There are 9 crystals that contain potassium to choose from. We want a maximum zone-centre phonon frequency without LO shift of 240.7 cm⁻¹, with a tolerance of 20.0 cm⁻¹. UPET 0.3.1 computes one candidate at a time with PET-OMat-S. The table below lists the known mean atomic mass of each candidate.

| candidate | structure | mean atomic mass (u) |
|---|---|---|
| K2CuPbBr6 | Fm-3m | 82.84 |
| K2InAuI6 | P4/mmm | 115.14 |
| RbK3Na4Se4 | P-43m | 50.88 |
| K4Sb3 | Cmcm | 74.52 |
| KGdCr2O6 | P4/mmm | 39.63 |
| K2ZrMoO6 | P4/mmm | 36.14 |
| KYBr2Cl2 | R3m | 59.79 |
| K4ZnP2 | R-3m | 40.53 |
| KVSe2 | R3m | 62.00 |

We limit the rule to crystals that contain potassium. For these, earlier results show that a higher mean atomic mass mostly means a lower maximum zone-centre phonon frequency without LO shift. The next candidate is chosen accordingly.

K2CuPbBr6 is calculated first. Its maximum zone-centre phonon frequency without LO shift is 164.7 cm⁻¹.

Too low. The next candidate needs a lower mean atomic mass. We take K4Sb3, at 74.52 u. The result is 162.9 cm⁻¹.

This result of K4Sb3 runs against the guide. So the mean atomic mass is not the only thing that counts. We go on with the search. As the result falls short of the target, the next candidate has a lower mean atomic mass. KVSe2 (62.00 u) yields 229.0 cm⁻¹.

This crystal is the one we were looking for. The search ends.